Which of 10 crystals with the spinel structure that contain selenium has a density of 5.5 g/cm³, to within 0.1 g/cm³? To answer this, candidates are calculated one after another with PBE in GPAW 26.7.0. As a basis for the selection, the table lists the previously known mean atomic mass of each candidate.

| candidate | mean atomic mass (u) |
|---|---|
| Al2CdSe4 | 68.89 |
| HgAl2Se4 | 81.49 |
| MgCr2Se4 | 63.45 |
| ZnCr2Se4 | 69.32 |
| Ga2CdSe4 | 81.11 |
| MgIn2Se4 | 81.40 |
| In2CdSe4 | 93.99 |
| Y2ZnSe4 | 79.87 |
| ZnAl2Se4 | 62.18 |
| LiMn2Se4 | 61.81 |

For crystals with the spinel structure that contain selenium, earlier results indicate that the density is mostly higher where the mean atomic mass is higher. This trend is used to choose the next candidate. The first candidate is Y2ZnSe4, with a calculated density of 4.9 g/cm³. This is too low, so a crystal with a higher mean atomic mass is taken next. The choice is HgAl2Se4, with a mean atomic mass of 81.49 u, and it gives 5.7 g/cm³. Since the result is too high, the search moves to a lower mean atomic mass. The candidate Ga2CdSe4, whose mean atomic mass is 81.11 u, gives 5.5 g/cm³. Accordingly, this is the crystal sought, and the search is concluded.